The goal is the pressure that brings the lattice parameter a of BaTiO3 (cubic perovskite) to 4.0202 Å, with a tolerance of 0.0020 Å. The runs use PET-OMat-S in UPET. We can run calculations only at 0, 1.5, 3 and 4.5 GPa.

A first run at 0 GPa returns 4.0335 Å. The value so far is too high. Since pressure usually shortens the lattice parameters, the search moves to 3 GPa, which gives 4.0095 Å. The last two runs, joined by a straight line, point to roughly 1.7 GPa. At 1.5 GPa, the nearest available setting, the result is 4.0212 Å. This lies within the tolerance of the target, so the search ends here.